Our target is a volume per atom of 21.97 Å³ for Al4GaAs2P3 (Imm2), within 0.01 Å³, and the setting to vary is the biaxial strain in the (001) plane. Each run is a CHGNet 0.3.0 calculation in the chgnet package. Any answer has to come from a short list, since runs are available at 0, +1, +2 and +3 % and nowhere in between.

Starting at +3 %, we obtain 22.02 Å³.

Because stretching a crystal usually gives it more volume, a value that is too high points towards +2 %. Running that setting yields 21.97 Å³. The result is within the tolerance, so the search finishes after two runs.